# Finding the strain along [010] under uniaxial stress that gives WMoO6 (Pm) the right minimum direct gap

To settle which strain along [010] under uniaxial stress yields a minimum direct gap of 2.59 eV for WMoO6 (Pm), within 0.02 eV, a series of rev-vdW-DF2 calculations was run in CP2K. The crystal structures used here had previously been brought to equilibrium with rVV10. Because runs can only be performed at -2.4, -1.2, 0, +1.2 and +2.4 %, the question comes down to choosing among these settings.

A first calculation at 0 % yields 2.38 eV. The result lies below the target. To find out which way to go, a second run is made at -1.2 %, and it gives 2.49 eV. A straight line through the last two runs reaches the target at about -2.3 %. The nearest available setting is -2.4 %, which gives 2.59 eV. This result is close enough to the target of 2.59 eV, and the search stops.